Among 12 films with (110) faces, I searched for one with an ionisation energy of 8.3 eV, within 0.1 eV. The calculations used HSE06@PBE in GPAW 26.7.0, one candidate per run. I took structures that had already been relaxed with r2SCAN. From earlier calculations we have the band gap for each candidate:

| candidate | crystal structure | film | band gap (eV) |
|---|---|---|---|
| K2SiF6(110) | Fm-3m | 5.7 Å | 8.9 |
| SrCl2(110) | fluorite | 12.2 Å | 5.8 |
| AlSb(110) | zinc blende | 4.4 Å | 2.1 |
| Cd3TeSe2(110) | Cmc2_1 | 8.7 Å | 2.2 |
| InAgS2(110) | I-42d | 4.2 Å | 3.1 |
| BaWO4(110) | I4_1/amd | 8.5 Å | 6.1 |
| ZnTe(110) | zinc blende | 13.1 Å | 2.4 |
| LiF(110) | rock salt | 12.9 Å | 8.0 |
| ZnO(110) | zinc blende | 9.7 Å | 2.8 |
| SiO2(110) | C222_1 | 8.8 Å | 4.7 |
| BeSiAs2(110) | I-42d | 11.3 Å | 1.1 |
| BeSe(110) | zinc blende | 14.6 Å | 3.3 |

The choice was guided by earlier results for films with (110) faces. In those, a larger band gap mostly came with a higher ionisation energy.

LiF(110) came first. Its ionisation energy is 9.0 eV.

Too high, so I picked BaWO4(110), whose band gap is smaller at 6.1 eV. Its result is 8.3 eV.

That settles it, after two runs in total.